We look for the biaxial strain in the (001) plane that brings the density of HfTiSi3Ge (C2) to 6.624 g/cm³, to within 0.020 g/cm³, calculating with PBE in VASP. Only the settings -1.2, 0, +1.2 and +2.4 % were available for the calculations.

Our first run is at -1.2 %, and it comes out at 6.889 g/cm³. The value so far is too high. Since stretching a crystal usually lowers its density, the next setting should lie on the side that corrects this, so we try 0 %, which gives 6.751 g/cm³. The straight line through the last two points meets the target at roughly +1.1 %. At +1.2 %, the closest available setting, the result is 6.618 g/cm³. Since the result now agrees with the target within the tolerance, no further runs are needed.